# Finding the biaxial strain in the (100) plane that gives K3TaNb2O9 (Amm2) a chosen mean nearest-neighbour distance

For K3TaNb2O9 (Amm2), the task is to find the biaxial strain in the (100) plane at which the mean nearest-neighbour distance equals 2.082 Å to within 0.001 Å. The runs below are MACE-MPA-0 calculations done in MACE. The set of allowed settings is limited to 0, +1.5, +3 and +4.5 %.

We start at 0 %. This gives 2.102 Å. The first run used a setting at one end of the range, and its value came out too high. Only settings on one side remain, so the next run uses +1.5 %. It gives 2.091 Å. A straight line through the last two runs reaches the target at about +2.7 %. The nearest available setting is +3 %, which gives 2.082 Å. Since this is close enough to 2.082 Å, the search is complete.